Screening sheets that contain silicon for a particular electron affinity

Which of 8 sheets that contain silicon has an electron affinity of 2.953 eV, within 0.030 eV? The electron affinity is calculated with r2SCAN+D3(BJ) in VASP, one candidate at a time. Previous calculations have established the band gap of all the candidates, which are summarised in the table below.

| candidate | form | band gap (eV) |
|---|---|---|
| SiH | 3 layers | 2.3 |
| ScSiTe3 | 2 layers | 0.9 |
| InSiTe3 | 3 layers | 0.8 |
| ScSiSe3 | single layer | 1.6 |
| SiS2 | 3 layers | 2.0 |
| CrSiTe3 | 2 layers | 0.7 |
| SiP | single layer | 2.2 |
| SiP2 | 2 layers | 1.6 |

Previous results for sheets that contain silicon reveal that the band gap and the electron affinity tend to move in opposite directions, those with a larger band gap mostly having a smaller electron affinity. This helps to narrow the search.

1. Calculated first, InSiTe3 has an electron affinity of 4.568 eV.
2. Since the value is too high, the next candidate should have a larger band gap. SiH, with 2.3 eV, gives 2.951 eV.

With this value close to 2.953 eV, the search has found its crystal after two runs.